**The Young's modulus of crystals that contain gallium and a search for a set value**

Goal: a Young's modulus of 80.72 GPa, within 9.00 GPa, among 14 crystals that contain gallium. Candidates are calculated singly with SevenNet-l3i5 in SevenNet 0.13.0.

Previous calculations supply the formation energy for all candidates. They are collected in the following table.

```
candidate     structure  formation energy (eV/atom)
ZnAl2Ga2Pt          R3m                      −0.427
Al2GaInSbP3          P1                      −0.362
AlGaInAs3          P3m1                      −0.340
GaCuSO             P3m1                      −0.699
AlGaIn2Se6           R3                      −0.500
AlGaIn2Sb4        P-4m2                      −0.132
Al2GaSbAs2        I-4m2                      −0.319
GaInBiP              Cm                      −0.093
Y6AlGaC2          Fm-3m                      −0.488
Al2Ga3AsP4         Imm2                      −0.498
AlGaIn4As4P2         P1                      −0.318
Sc6GaN7            Immm                      −1.669
ScGaSnO5           P2/m                      −2.309
GaAl3N4           P-43m                      −1.204
```

Earlier results hold a useful trend for crystals that contain gallium. Their Young's moduli mostly fall as their formation energies rise, so a higher formation energy points to a lower Young's modulus, and this guides the choice.

For the first candidate, Al2Ga3AsP4, the result is 99.52 GPa. This is too high, so the next candidate has a higher formation energy: Al2GaInSbP3, at −0.362 eV/atom. It gives 85.21 GPa. This is the crystal sought. It was found after two runs.